## LaSO (Cmce): matching a target volume per atom by varying the strain along [100] under uniaxial stress

We searched for the strain along [100] under uniaxial stress that gave LaSO (Cmce) a volume per atom of 18.947 Å³, within 0.010 Å³. The calculations used PBEsol in the unnamed code. The answer had to come from runs at -1.5, -0.75, 0, +0.75 and +1.5 %. Those were the only settings allowed.

At -0.75 %, the first run gave 18.805 Å³. Stretching a crystal usually gives it more volume. The value so far was too low, so this fixed the side to search. We ran 0 % and obtained 18.873 Å³.

Fitting a straight line to the last two points gave about +0.82 %. At +0.75 %, the nearest available setting, the value was 18.943 Å³. The target was 18.947 Å³, and this result fell within the tolerance. The search ended.